### Searching crystals of space group P3m1 for a target maximum zone-centre phonon frequency without LO shift

The target is a maximum zone-centre phonon frequency without LO shift of 256.42 cm⁻¹, with a tolerance of 20.00 cm⁻¹, among 12 crystals of space group P3m1. Each candidate is calculated in turn with PBEsol in VASP. Earlier calculations give the volume per atom for every candidate, as listed here.

```
candidate   volume per atom (Å³)
GaBiAsP                    26.97
Al2CuAg                    14.98
CuAuBiSb                   21.90
Mg3HgTe2S2                 27.97
MgZn3S4                    20.04
ScGaAsP                    24.25
HfSi5C6                    11.18
ZnPb3Se2S2                 30.44
MgHg2Te3                   34.21
In3As2P                    27.30
Mg2AsCl                    22.86
Si5C                       16.56
```

For crystals of space group P3m1, earlier results suggest that the maximum zone-centre phonon frequency without LO shift is mostly lower where the volume per atom is larger. Candidates are chosen with this in mind.

Starting with MgZn3S4, the calculation gives 388.70 cm⁻¹. The result exceeds the target. Moving to a larger volume per atom, the next candidate is ScGaAsP (24.25 Å³), which gives 357.75 cm⁻¹. That is too high, so a crystal with a larger volume per atom comes next: In3As2P, with 27.30 Å³. It gives 304.58 cm⁻¹. A straight line through the last two results puts the target at a volume per atom of about 30.06 Å³. Of the remaining candidates, ZnPb3Se2S2 comes nearest (30.44 Å³), and it gives 269.22 cm⁻¹. With this result, the search has found its crystal.